The aim of this search is to find the strain along [110] under uniaxial stress at which the transverse strain of HfO2 (P4_2/nmc) reaches 0.34 %, within 0.03 %. Each run is an HSE06 calculation in VASP. No run can be made at settings other than -1.6, -0.8, +0.8 and +1.6 %.

The starting point is +0.8 %, and the result there is −0.15 %.

So far the value is too low. It is known that a crystal that is stretched in one direction usually shrinks across it, and this points to −1.6 % as the next setting. The run there returns 0.34 %.

The search is complete after two runs, because this value is within the tolerance.